This search goes through 11 crystals of space group F-43m one at a time, calculating the maximum zone-centre phonon frequency without LO shift with PET-OMat-S in UPET, until one reaches 292.2 cm⁻¹ within 20.0 cm⁻¹.

Each candidate's mean atomic mass is already on hand and is given in the table below.

```
candidate,mean atomic mass (u)
CsLaTaFeO6,60.5
LiScCo4Se8,65.7
MnGaCuPt,95.8
LiMgCdPd,62.5
TiNbCo4,62.8
SrCaTaRuO6,50.6
NiCuPdSn,86.8
MnNiPdGe,73.2
TiMnRhGe,69.6
LaMgAlAu,96.8
TiNi4Mo,63.1
```

Earlier results for crystals of space group F-43m show that those with a higher mean atomic mass mostly have a lower maximum zone-centre phonon frequency without LO shift, which guides the choice here. First up is TiNbCo4, which gives 359.7 cm⁻¹. Since that is too high, LiScCo4Se8 is run next for its higher mean atomic mass (65.7 u). It gives 281.8 cm⁻¹. That matches the target of 292.2 cm⁻¹. Search closed after two runs.